Which of the films with (010) faces has the wanted ionisation energy

This entry searches 10 films with (010) faces for an ionisation energy of 7.02 eV, within 0.08 eV. Each candidate is calculated in turn with PBE in Quantum ESPRESSO 7.5.

The table lists the band gap of each candidate, taken from earlier calculations.

| candidate | crystal structure | film | band gap (eV) |
|---|---|---|---|
| Al2GaAs2P(010) | Imm2 | 18.0 Å | 1.0 |
| Al2GaInP4(010) | Cm | 9.9 Å | 1.1 |
| ZnHg2Te3(010) | Imm2 | 13.8 Å | 0.5 |
| TaVO5(010) | P2_1/m | 7.5 Å | 1.7 |
| Sc2BiN3(010) | Immm | 7.2 Å | 0.5 |
| Al3As2P(010) | Imm2 | 18.0 Å | 1.0 |
| HfO2(010) | Pca2_1 | 10.1 Å | 3.6 |
| YTaO4(010) | P2/c | 11.1 Å | 4.1 |
| Al2GaP3(010) | Cc | 5.8 Å | 0.5 |
| LiNO2(010) | Imm2 | 12.9 Å | 1.9 |

The choice is guided by earlier results for films with (010) faces. In these, a larger band gap mostly comes with a higher ionisation energy. The first run is for TaVO5(010). Its ionisation energy is 6.66 eV. The result is below the target. The next candidate should have a larger band gap. LiNO2(010), at 1.9 eV, gives 7.02 eV. The crystal meets the target. No further candidates are needed.